Using GPAW with PBE+D3(BJ), we search for the share of Te replaced by Se at which the lattice parameter c of Bi4AsTe4Br (C2/m) equals 7.382 Å, allowing 0.010 Å. Runs can be performed at 0, 25, 50, 75 and 100 %, but not at any intermediate setting.

We start at 0 %, which gives 7.526 Å. A value that is too high at an end setting leaves only one direction open. Moving that way, we try 50 % next and find 7.385 Å. The result falls within the tolerance, and no further runs are needed.